Search among crystals that contain silver for a set bulk modulus

This memo tracks a search over 10 crystals that contain silver. Target bulk modulus: 206.79 GPa, within 5.00 GPa. Runs use PET-OMat-S in UPET, one crystal at a time.

Earlier calculations give the formation energy of each candidate:

```
candidate,structure,formation energy (eV/atom)
NiAg2Ru,P4/mmm,0.4780
AgPt,NiAs type,-0.0539
Li3ZnAg4,Im-3m,-0.2222
CsRbInAgCl6,F-43m,-1.5413
Nb4ZnAl6Ag2Si3,Pmm2,-0.2749
Ag3W5,C2/m,0.6382
La2AgAuSb4,P-4m2,-0.7616
Al2NiAgSn2,P-6m2,0.0787
Ag4PtIr3,P-6m2,0.2721
CuAgPtSn,F-43m,-0.1209
```

Earlier results for crystals that contain silver show that a higher formation energy mostly goes with a higher bulk modulus. This guides the choice. Run 1 is AgPt. The bulk modulus comes out at 157.71 GPa. Below target. Next candidate: NiAg2Ru, whose formation energy is higher at 0.4780 eV/atom. Result: 132.46 GPa. NiAg2Ru went the wrong way. So the formation energy is not all that counts. We go on. A candidate with a higher formation energy should bring the value up. The next one is Ag3W5, whose formation energy is 0.6382 eV/atom, and it gives 204.97 GPa. This crystal fits the target 206.79 GPa. The search ends here, after three runs.